This search asks which of 11 crystals of space group Pnma reaches a mean nearest-neighbour distance of 1.89 Å, within 0.06 Å. We use PBEsol in VASP and calculate one candidate at a time.

To guide the search, we can use the mean atomic mass of each candidate, which is already known and given in the table.

| candidate | mean atomic mass (u) |
|---|---|
| GaSnBO4 | 37.6 |
| Pb3AsN | 142.1 |
| LiMgPO4 | 18.0 |
| SrZrO3 | 45.4 |
| Co2As | 64.3 |
| MnO2 | 29.0 |
| HfVC | 80.5 |
| TiSe | 63.4 |
| Sr2Sn | 98.0 |
| ZrNiSi | 59.3 |
| CsSrBr3 | 92.0 |

A useful guide here comes from earlier results for crystals of space group Pnma. In these, a higher mean atomic mass is mostly found together with a larger mean nearest-neighbour distance, and we chose candidates accordingly.

We begin the search with Pb3AsN and obtain a mean nearest-neighbour distance of 2.60 Å. This is too high, so we next take a crystal with a lower mean atomic mass: Sr2Sn, whose mean atomic mass is 98.0 u. It gives 3.35 Å. The result for Sr2Sn moved away from the target, against the rule of thumb. So the mean atomic mass is not all that counts, and we continue the search. We need to bring the value down, so the next crystal should have a lower mean atomic mass. We pick LiMgPO4 (18.0 u) and get 1.70 Å. The last two results define a straight line, which meets the target at a mean atomic mass of about 27.2 u. Of the remaining candidates, MnO2 with 29.0 u is nearest to this, and it gives 1.88 Å. So this is the crystal that was sought, and the search ends at this point.